**Matching a set formation energy among crystals that contain hafnium**

Among 13 crystals that contain hafnium, the search looks for a formation energy of −3.153 eV/atom, within 0.100 eV/atom. Each candidate is calculated in turn with PBE in VASP.

The table lists the volume per atom of every candidate, taken from earlier calculations.

```
candidate	structure	volume per atom (Å³)
ZrHf3O8	C222	14.255
Hf3NbO8	Pmm2	11.129
Zr2HfTiO8	I-4	11.236
HfW3O8	Immm	11.739
ZrHfSiSnO8	I-4m2	12.287
RbKHfCl6	F-43m	30.533
HfS2	I4_1/amd	23.863
NaLaHf2Te6	Amm2	36.227
CaMg4Hf	P-6m2	24.665
HfTiSi4	Amm2	15.383
SrHfAl2O6	P-3m1	12.274
Ba2Mg3ZrHfCo2	Pm	25.358
HfTiGe2O8	C222	11.997
```

Earlier results show a pattern for crystals that contain hafnium. Those with a larger volume per atom mostly also have a higher formation energy, which guides the next pick. First: RbKHfCl6, with a formation energy of −2.009 eV/atom. Above the target. A smaller volume per atom is tried with HfS2 (23.863 Å³), which gives −1.463 eV/atom. The rule of thumb fails for HfS2, whose result moved off target. Since volume per atom is not all that counts, more candidates follow. With the result too high, SrHfAl2O6 is chosen next for its smaller volume per atom of 12.274 Å³. It gives −2.961 eV/atom. Too high, so next is Hf3NbO8, with its smaller volume per atom (11.129 Å³). It comes out at −3.203 eV/atom. The match to −3.153 eV/atom identifies this crystal as the one sought. Four runs were made in all.